We search 9 crystals that contain aluminium for an effective electron mass of 0.15 mₑ, allowing a deviation of 0.01 mₑ. The calculations, one candidate at a time, use rSCAN in VASP. The structures entering these calculations come from an earlier relaxation with PBE. The table below lists the band gap of every candidate, taken from earlier calculations.

| candidate | structure | band gap (eV) |
|---|---|---|
| Al6Sb3AsP2 | Cm | 0.740 |
| Al3GaO6 | Pm | 3.810 |
| Al2SiO5 | Pnma | 5.641 |
| LaLuAl2O6 | P4/mmm | 3.713 |
| Al5Sb4P | R3m | 0.521 |
| Al5As2P3 | R3m | 1.700 |
| ScAlO3 | P3m1 | 3.934 |
| Sc4AlN5 | I4/mmm | 0.447 |
| Al2GaInO6 | Cm | 3.165 |

Earlier results for crystals that contain aluminium show that those with a larger band gap mostly have a larger effective electron mass, and we use this to guide the choice of candidates.

Our first choice is Al2GaInO6. Its effective electron mass is 0.31 mₑ.

The result lies above the target. Following the rule of thumb, we pick a crystal whose band gap is smaller, namely Al6Sb3AsP2 (0.740 eV), and obtain 0.16 mₑ.

This is the crystal we wanted, found after two runs.